The question addressed here is at which share of In replaced by Al the volume per atom of InAs (zinc blende) equals 28.16 Å³ to within 0.30 Å³. Calculations with PBEsol in GPAW 26.7.0 are used to answer it. The available runs are restricted to the settings 0, 25, 50, 75 and 100 %.

The search starts at 100 %, where the result is 22.97 Å³. Because the initial run was made at the extreme setting and its value was too low, the search could continue in one direction only. At 50 % the value is 25.33 Å³. The direction of the last step was correct, but the target was not reached. Continuing to 25 % gives 26.63 Å³. The last step moved in the right direction but not far enough. The next run, at 0 %, goes further and gives 28.08 Å³. The value is within the tolerance of the target, so the search stops here, after four runs in total.